Which of 12 crystals that contain germanium has a band gap of 0.39 eV, within 0.04 eV? Candidates are calculated one by one with PBEsol in GPAW. These calculations used structures already relaxed with r2SCAN+rVV10. Known in advance, the mean atomic mass of each candidate is listed below:

```
candidate,structure,mean atomic mass (u)
Ge2SeS,Pm,64.1
GeSnSe2,Pmn2_1,87.3
Ge2TeSe,Pmn2_1,88.0
Ge4Te2SeS,Pm,82.1
GeTe2,CdI2 type,109.3
GeSnSe2,Pmc2_1,87.3
Ge3PbS4,Pm,69.2
Ge4Se3S,Pm,69.9
GeSnSe2,P2_1/m,87.3
InGe2SbTe5,P3m1,113.3
Ge2SeS,P1,64.1
Ge2SeS,P2_1/c,64.1
```

In earlier results on crystals that contain germanium, mean atomic masses and band gaps mostly move in opposite directions: a higher mean atomic mass, a smaller band gap. That guides the choice.

1. The first candidate is Ge2SeS (P2_1/c). Its band gap comes out as 0.86 eV.
2. Above target, so Ge2TeSe is chosen for its higher mean atomic mass of 88.0 u. It yields 0.38 eV.

That matches 0.39 eV within the tolerance, so this is the crystal.